At which biaxial strain in the (001) plane does the density of Ba2TiPbO6 (Fm-3m) come to 7.75 g/cm³, within 0.02 g/cm³? Calculations with PBEsol in VASP 6.6.1 answer this. Runs are available only at the following settings: -3.6, -2.4, -1.2 and 0 %.

The search starts at -1.2 %, which gives 7.50 g/cm³. Value so far: too low. Known behaviour: stretching a crystal usually lowers its density. Next setting: -2.4 %, result 7.62 g/cm³. Drawing a straight line through the last two points puts the target near -3.7 %. The run at -3.6 %, the closest available setting, gives 7.74 g/cm³. Result accepted: 7.74 g/cm³ at -3.6 %. This meets the target after three runs.